Goal: find the biaxial strain in the (001) plane that brings the density of states near the Fermi level of Fe3Co2Ni (Cmmm) to 1.06 states/eV per atom, give or take 0.01 states/eV per atom. Method: PBE, code: VASP. Calculations can be done at 0, +1, +2 and +3 %, and at no other setting.

We start at 0 % and get 0.99 states/eV per atom. Because the first run already used an extreme setting and its value was too low, the search can only move in one direction. We tried +1 % next, which gives 1.06 states/eV per atom. This is within the tolerance, and the search is complete after two runs.